### Finding a crystal with a set electron affinity among films that contain aluminium

We searched 16 films that contain aluminium for an electron affinity of 3.790 eV within 0.060 eV, running PBE in VASP on one candidate at a time. Earlier calculations had given the band gap for every candidate, as listed below.

```
candidate	crystal structure	film	band gap (eV)
ScAlO3(11-20)	R-3	5.1 Å	3.2
La2ScAlO6(11-20)	R-3	8.4 Å	3.7
AlGaO3(100)	C2/m	17.9 Å	3.1
Al2GaSb2As(100)	Imm2	8.6 Å	0.9
Al2PN(11-20)	R3m	3.5 Å	2.6
Al5AsP4(11-20)	R3m	7.8 Å	1.3
AlGa4P5(010)	Imm2	9.7 Å	1.0
Al2In3Sb3As2(100)	Imm2	6.7 Å	0.2
Al2GaIn2P5(010)	Cm	4.0 Å	2.0
Al3As2P(11-20)	P3m1	8.0 Å	1.2
AlGa2Sb2As(11-20)	P3m1	4.3 Å	1.3
InAlN2(110)	I-42d	6.7 Å	0.9
VAlO4(100)	I-4m2	3.7 Å	2.8
Al5P4N(100)	Imm2	3.7 Å	2.1
Al2AsP(11-20)	R3m	17.9 Å	1.0
AlInCu2O4(11-20)	P-3m1	4.7 Å	0.4
```

Earlier results for films that contain aluminium showed that those with a larger band gap mostly had a smaller electron affinity, and this guided the choice. First, AlInCu2O4(11-20) was calculated and gave 4.239 eV. This was too high, so the next candidate had a larger band gap: Al3As2P(11-20), at 1.2 eV. It gave 4.249 eV. The step to Al3As2P(11-20) led away from the target, against expectation, so the band gap did not tell the whole story. The search continued. To bring the value down, we picked Al5P4N(100), with a larger band gap of 2.1 eV, and obtained 3.793 eV. With this result the crystal was identified, and the search was complete.